We seek, among 9 films with (010) faces, a crystal with an ionisation energy of 3.49 eV. A deviation of 0.10 eV is accepted. Each candidate is calculated separately with PBEsol, using VASP 6.6.1. The band gap of each candidate is known from earlier calculations. The values are listed below.

| candidate | crystal structure | film | band gap (eV) |
|---|---|---|---|
| GaCuTeSe(010) | Cc | 12.3 Å | 0.891 |
| GaAgAsBr(010) | Cc | 12.5 Å | 0.661 |
| ZrO2(010) | Pnma | 8.0 Å | 4.596 |
| TaVCdO6(010) | Cm | 3.7 Å | 2.654 |
| GeSnTeSe(010) | R3m | 8.4 Å | 0.559 |
| Na2SO4(010) | Fddd | 7.3 Å | 4.303 |
| Rb4PdPtC4(010) | C2/m | 8.0 Å | 0.768 |
| YScIn2N4(010) | – | 9 Å, Y at the surface | 1.393 |
| V2O5(010) | – | 12 Å, O at the surface | 1.204 |

Earlier results for films with (010) faces show a pattern. Those with a larger band gap mostly have a higher ionisation energy. This guides the choice of candidates.

The starting candidate is Na2SO4(010). The value obtained is 6.34 eV.

This is too high. The next candidate should have a smaller band gap. We take YScIn2N4(010), with a band gap of 1.393 eV. It gives 3.53 eV.

The search is complete after two runs. This is the crystal sought.